# Setting the density of LaCu2Si2 (I4/mmm) by strain along [110] under uniaxial stress

This memo records a search for the strain along [110] under uniaxial stress at which LaCu2Si2 (I4/mmm) has a density of 6.396 g/cm³, within 0.006 g/cm³, using PET-OMAD-S in UPET. Runs are available only at the following settings: 0, +1.5, +3 and +4.5 %.

The first run, at 0 %, gives 6.477 g/cm³. The current value is too high. Since stretching a crystal usually lowers its density, the next run uses +3 %. It gives 6.393 g/cm³. This is within tolerance of the target, and the search ends.